The strain along [001] under uniaxial stress at which the uniaxial stress of CoNiSi4 (P4/mmm) comes to -1.705 GPa, within 0.200 GPa, is sought. Calculations were performed with PBEsol in VASP 6.6.1. No settings other than -1, -0.5, +0.5 and +1 % were considered in the calculations.

The first run, at +1 %, gives 1.577 GPa. The next run used +0.5 %, which gave 0.798 GPa. This setting was chosen on the side indicated by physics, since more stretching needs more tensile stress and the preceding value was too high. The target is estimated at about -1.11 % by a straight line through the two latest runs. The nearest setting that can be used is -1 %, and it gives -1.608 GPa. The target -1.705 GPa is thereby reached within the tolerance, and no further runs were made.

The following table lists every run described above, in the order of execution.

| strain (%) | uniaxial stress (GPa) |
|---|---|
| 1 | 1.577 |
| 0.5 | 0.798 |
| -1 | -1.608 |